For ZrHfO4 (Pmmn), we look for the biaxial strain in the (001) plane that gives a density of 8.114 g/cm³ within 0.020 g/cm³, using r2SCAN calculations in VASP. Runs are possible only at -1.5, -0.75, 0, +0.75 and +1.5 %, and the search therefore stays within this set.

Starting at -0.75 %, we find 8.405 g/cm³. The current value is too high. Since stretching a crystal usually lowers its density, the search moves to 0 %, which gives 8.307 g/cm³.

A straight line through the two latest runs points to about +1.48 %. The closest available setting, +1.5 %, returns 8.110 g/cm³. That meets the tolerance, so no further run is needed.